A search over crystals that contain nitrogen for a given estimated Vickers hardness

The question here is which of 13 crystals that contain nitrogen has an estimated Vickers hardness of 9.3 GPa, within 0.7 GPa. The estimated Vickers hardness is calculated with PET-MAD-S 1.6 in UPET, one candidate at a time. For reference, these are the mean nearest-neighbour distances of the candidates, known from earlier calculations:

\begin{tabular}{lrr}
\hline
candidate & structure & mean nearest-neighbour distance (Å) \\
\hline
AlGa5As3P2N & Cm & 2.25 \\
Ge5SnN8 & Pm & 1.85 \\
Al3Ga2InPN5 & Cm & 1.97 \\
Al4Ga2In2As5N3 & Pm & 2.13 \\
Si3Ge3N8 & R-3m & 1.83 \\
In6SbAs3N2 & P3m1 & 2.41 \\
Al5GaP2N4 & P3m1 & 1.97 \\
Ge5SnN8 & R-3m & 1.94 \\
AlGa2As2N & P3m1 & 2.20 \\
In4AsN3 & P-43m & 2.26 \\
AlGaAsN & Pmm2 & 2.10 \\
Al3Ga3PN5 & P3m1 & 1.96 \\
Ge2SnN4 & R3m & 1.98 \\
\hline
\end{tabular}

In earlier results for crystals that contain nitrogen, the ones with a larger mean nearest-neighbour distance were mostly the ones whose estimated Vickers hardness was lower, and that guided the order of the search.

The first candidate was Al5GaP2N4, with an estimated Vickers hardness of 11.3 GPa. Since the result is above the target, I moved to a larger mean nearest-neighbour distance and took Ge2SnN4 (1.98 Å), which gave 19.5 GPa. With Ge2SnN4, the result went the wrong way, which shows that the mean nearest-neighbour distance doesn't decide everything. I continued the search. Since the result is above the target, I moved to a larger mean nearest-neighbour distance and took AlGa2As2N (2.20 Å), which gave 6.5 GPa. A linear estimate from the last two results points to a mean nearest-neighbour distance of about 2.15 Å. I took Al4Ga2In2As5N3, the nearest of those left with 2.13 Å, and got 7.1 GPa. That is too low, so the next candidate has a smaller mean nearest-neighbour distance: AlGaAsN, with 2.10 Å. It gave 8.9 GPa. Since that is close enough to 9.3 GPa, this crystal is the one the search was meant to find, and the search ends after five runs.